**Setting the lattice parameter a of NiPtIr2Si4 (Pm) by adjusting the share of Si replaced by Ga**

The task is to find the share of Si replaced by Ga that brings the lattice parameter a of NiPtIr2Si4 (Pm) to 5.508 Å within 0.004 Å. I use PBE in VASP for each run. Only the following settings can be computed: 0, 6.25, 12.5 and 25 %.

My first calculation is at 12.5 %, and the result is 5.460 Å. The result falls short of the target. I do not yet know the direction, so I try 0 % next, giving 5.419 Å. The straight line through the last two runs crosses the target at about 27.1 %. I therefore calculate at 25 %, the nearest setting, which yields 5.505 Å. This satisfies the tolerance, so no further run is needed.